Here 12 crystals of space group Cmmm are screened for a Fermi velocity of 3.2 ×10⁵ m/s, with a tolerance of 0.2 ×10⁵ m/s, by calculating one candidate after the other with LDA in GPAW.

For each candidate, the volume per atom is known from previous calculations and is shown below.

| candidate | volume per atom (Å³) |
|---|---|
| VAl | 13.503 |
| TaSi | 15.096 |
| ZnAg3 | 15.385 |
| NbSi | 15.140 |
| CuPt3 | 13.883 |
| VMo | 13.769 |
| CrW | 13.318 |
| NbWMo2 | 15.542 |
| TiTa | 16.494 |
| VSi | 12.382 |
| CoRh | 12.226 |
| CoRu | 11.997 |

In earlier results for crystals of space group Cmmm, those with a larger volume per atom have mostly had a higher Fermi velocity as well, and this guides the choice here.

1. For the first candidate, ZnAg3, the calculated Fermi velocity is 11.3 ×10⁵ m/s.
2. The result is too high, so a crystal whose volume per atom is smaller comes next. That is CoRu (11.997 Å³), which gives 3.1 ×10⁵ m/s.

This is the one we were after, which ends the search after two runs.